For HfSiO4 (I4_1/amd), the biaxial strain in the (001) plane is sought that gives a strain normal to the plane of 0.6 %, with a tolerance of 0.1 %. All runs use r2SCAN-L in VASP. Calculations can be carried out at the following settings only: -1, -0.5, +0.5 and +1 %.

At −0.5 % the first result is 0.3 %.
The current result is too low. It is known that a crystal that is stretched in a plane usually gets thinner across it, so the search moves to −1 %, where the value is 0.7 %.
The value is within the tolerance, which ends the search after two runs.